This section records a search for the biaxial strain in the (001) plane that brings the band gap of CsTlAs2F12 (P-1) to 4.61 eV, with a tolerance of 0.01 eV. All runs use PBE in VASP. Calculations are available only at the following settings: -3.6, -2.4, -1.2 and 0 %.

At 0 %, the first run yields 4.77 eV.

With the first value too high at an end of the available range, all remaining settings lie on one side of it. Next comes -2.4 %, at which the result is 4.66 eV.

The last two runs, joined by a straight line, point to about -3.5 %. The nearest setting that can be used is -3.6 %, giving 4.61 eV.

As this falls within the tolerance, the search is complete.